Which biaxial strain in the (0001) plane gives SrBiAsO6 (P312) the wanted strain normal to the plane

This section looks for the biaxial strain in the (0001) plane at which the strain normal to the plane of SrBiAsO6 (P312) is -2.23 %, within 0.20 %. All runs use r2SCAN in the unnamed plane-wave code. The accessible settings are limited to -2.4, -1.2, +1.2 and +2.4 %, and no intermediate values can be run.

A first run at +1.2 % yields -1.11 %. It is known that a crystal that is stretched in a plane usually gets thinner across it. With the current value too high, the search moves to +2.4 %, and the run returns -2.18 %. Here the result falls within the tolerance, which concludes the search.